### Which of the crystals of four elements reaches the wanted band gap

Which of 10 crystals of four elements has a band gap of 1.128 eV, within 0.080 eV? The candidates were calculated one at a time with HISS in the unnamed code to answer this.

The following table gives the known mean atomic mass of each candidate.

| candidate | mean atomic mass (u) |
|---|---|
| Ti2TaNbAl4 (I4/mmm) | 59.69 |
| SiGePb6O2 (P4/mmm) | 137.59 |
| Al3BAs2P2 (Fmm2) | 37.94 |
| AlGaBSb3 (Imm2) | 78.80 |
| Cu2ZnSnS4 (I-4) | 54.93 |
| GaNi4Sn2Sb (I4/mmm) | 82.96 |
| NiAgPd4Sn2 (Pmmm) | 103.71 |
| CdGeAsP (I2_12_12_1) | 72.73 |
| Cd2Ge2AsP3 (C2) | 67.24 |
| Pb6Te3Se2S (Pmm2) | 151.33 |

Earlier results for crystals of four elements show that those with a higher mean atomic mass mostly have a smaller band gap, and this guided the choice of candidates.

1. Cu2ZnSnS4 is taken first, and its band gap comes to 2.099 eV.
2. The value is too high, which points to a crystal with a higher mean atomic mass, and NiAgPd4Sn2, whose mean atomic mass is 103.71 u, yields 0.000 eV.
3. A linear estimate from the two latest results places the target near a mean atomic mass of 77.50 u, so AlGaBSb3, whose mean atomic mass of 78.80 u is the closest among those remaining, is next. It gives 0.804 eV.
4. A linear estimate based on the last two results suggests a mean atomic mass of about 68.76 u. The nearest remaining candidate is Cd2Ge2AsP3, at 67.24 u, with a result of 1.898 eV.
5. From a straight line through the last two results, the target should lie at a mean atomic mass of about 75.38 u. Among the remaining crystals, CdGeAsP, at 72.73 u, is closest and gives 1.576 eV.

No untried candidate lies in the range where the search now points. The results so far, read together with the guiding rule, indicate a mean atomic mass between 72.73 u and 78.80 u for the wanted crystal, and every candidate not yet computed lies outside it. The search therefore concludes here, with AlGaBSb3 at 0.804 eV as the closest result.